### TiN (rock salt): finding the right strain along [111] under uniaxial stress for a target volume per atom

What strain along [111] under uniaxial stress puts the volume per atom of TiN (rock salt) at 9.62 Å³? Within 0.01 Å³ is good enough. We try settings one by one with MEAM in LAMMPS. The choices are -0.75, 0, +0.75 and +1.5 %. Those are the only settings we can run.

At 0 %, the result is 9.54 Å³. That's our starting point. The last value was too low. We know stretching a crystal usually gives it more volume. That tells us the side to search. +1.5 % is next, and it gives 9.61 Å³. That is within the tolerance. We stop here.